At which biaxial strain in the (001) plane does ZnCdO2 (P-4m2) have a maximum zone-centre phonon frequency without LO shift of 525.0 cm⁻¹, within 2.0 cm⁻¹? Calculations with PET-MAD-S 1.6 in UPET 0.3.1 provide the answer. It is worth keeping in mind that the runs are limited to a fixed set of settings, namely -2.4, -1.2, 0, +1.2 and +2.4 %.

We start at 0 % and obtain 503.5 cm⁻¹. We are below the target, and with only one run the way forward is not clear. At -1.2 % the value is 514.0 cm⁻¹.

From a straight line through the two latest points, the target should lie near -2.5 %. The closest setting available, -2.4 %, yields 523.8 cm⁻¹. This result is close enough to the target of 525.0 cm⁻¹, and the search stops after three runs.